# La5Sn3 (P6_3/mcm): choosing the biaxial strain in the (10-10) plane to reach a given density

The question here is at which biaxial strain in the (10-10) plane the density of La5Sn3 (P6_3/mcm) reaches 6.217 g/cm³, within 0.010 g/cm³. I answered it with MACE-MPA-0 calculations in MACE. Only a fixed set of settings could be run, namely 0, +1, +2 and +3 %.

I began at +1 %, which gave 6.373 g/cm³. The last result was too high, and because stretching a crystal usually lowers its density, the following run used +3 %. It returned 6.216 g/cm³.

With this value inside the tolerance, I ended the search, having made two runs. An interpolation between the runs places the exact value of 6.217 g/cm³ at about +2.99 %.